The aim here is to find the pressure for which Al8Co3Ni2Cu3 (Pmm2) has a maximum atomic spin moment of 0.13 μB, within 0.01 μB, using LDA calculations in SIESTA 5.4.2. Relaxation of the crystal structures had been carried out earlier, with PBEsol. Runs are limited to 0, 5, 10 and 20 GPa, and no intermediate settings are available.

Starting at 10 GPa, we obtain 0.23 μB.

The value exceeds the target. Since one run alone does not indicate the direction, we try 5 GPa next and obtain 0.26 μB.

Since the last step moved away from the target, the next setting is 20 GPa, in the opposite direction. The result is 0.13 μB.

The result is within the tolerance of the target value, so no further runs are needed.